Sought: the biaxial strain in the (001) plane that brings the band gap of Si7Ge (P-43m) to 0.893 eV, within 0.010 eV. Each run uses HSE06@PBE in GPAW. Geometries come from a prior relaxation with PBEsol. Runs are restricted to -2.25, -1.5, -0.75 and 0 %, and the search is confined to these settings.

First, 0 %: the run gives 0.947 eV. The opening run, at the extreme setting, gave a value above the target. That leaves settings on a single side, and -1.5 % came next, with a result of 0.822 eV. A linear estimate puts the target at roughly -0.65 %, so the next run is at -0.75 %, the closest setting. It gives 0.890 eV. At -0.75 %, the value of 0.890 eV meets the target of 0.893 eV, after three runs in all.

Taken together, the runs form the sequence shown in the table below, from first to last.

| strain (%) | band gap (eV) |
|---|---|
| 0 | 0.947 |
| -1.5 | 0.822 |
| -0.75 | 0.890 |